We are looking for a crystal among 13 crystals of space group C2/m whose band gap is 4.46 eV, give or take 0.20 eV. Each candidate is calculated separately with PBE in SIESTA. We did not relax the structures with the same method. They had already been relaxed with PBEsol.

Before starting, here is the mean atomic mass of every candidate, taken as known.

| candidate | mean atomic mass (u) |
|---|---|
| InAg | 111.34 |
| ScAl6GaN8 | 24.29 |
| WP2 | 81.93 |
| Li2AlGaO4 | 21.82 |
| Ba2LaNbO6 | 60.25 |
| Sc2Al2SiO8 | 23.07 |
| Ti3Al2Co2 | 45.06 |
| Y2ScInN4 | 49.20 |
| Y2O3 | 45.16 |
| Cs2NbW2SbO12 | 57.79 |
| SiSn3O8 | 42.68 |
| YScAlN3 | 33.81 |
| In2Au3Sb | 157.05 |

For crystals of space group C2/m, earlier results suggest that the mean atomic mass and the band gap move in opposite directions: a higher mean atomic mass mostly means a smaller band gap. The choice of candidate follows this rule.

For Ti3Al2Co2, the first crystal we try, the result is 0.00 eV.

The value is below the target, so we go to a lower mean atomic mass. Li2AlGaO4, with 21.82 u, gives 4.79 eV.

The last two results give a linear estimate of about 23.42 u for the mean atomic mass. Of the crystals still left, Sc2Al2SiO8 is closest at 23.07 u. Its result is 3.79 eV.

The search stops here with no hit. Judging from the results and the selection rule, the mean atomic mass of the wanted crystal should lie between 21.82 u and 23.07 u, and no candidate left on the list has a mean atomic mass in that window. For reference, the nearest value came from Li2AlGaO4: 4.79 eV.